# Adjusting share of Ga replaced by Al to reach a set lattice parameter c in Ga3As2P (Imm2)

The question was which share of Ga replaced by Al gave Ga3As2P (Imm2) a lattice parameter c of 5.5837 Å, within 0.0010 Å. It was answered with calculations using PBEsol in VASP. Runs were possible only at the following settings: 0, 16.7, 66.7, 83.3 and 100 %.

The first run, at 66.7 %, gave 5.6022 Å. The result was too high. With only one point, the direction was unknown, so 16.7 % was tried next, and it gave 5.5893 Å. The last step had gone the right way but not far enough, so the next run was made at 0 %, further on. It gave 5.5837 Å. The tolerance was met at this point, and the search ended.